**Effect of pressure on the lattice parameter a of TaNbO4 (Cmmm), with a target value in view**

I search for the pressure that brings the lattice parameter a of TaNbO4 (Cmmm) to 6.971 Å ± 0.005 Å, calculating with PBEsol in VASP 6.6.1. Runs are available at 0, 3, 6, 9 and 12 GPa and at no other settings.

My first run is at 12 GPa. It gives 6.882 Å.
My current result is too low, and pressure usually shortens the lattice parameters. I therefore chose 6 GPa and obtained 6.924 Å.
A linear estimate from the two latest runs gives about -0.7 GPa. The closest setting I can use is 0 GPa. It gives 6.972 Å.
With 6.972 Å at 0 GPa, the target of 6.971 Å is met, using three runs in all.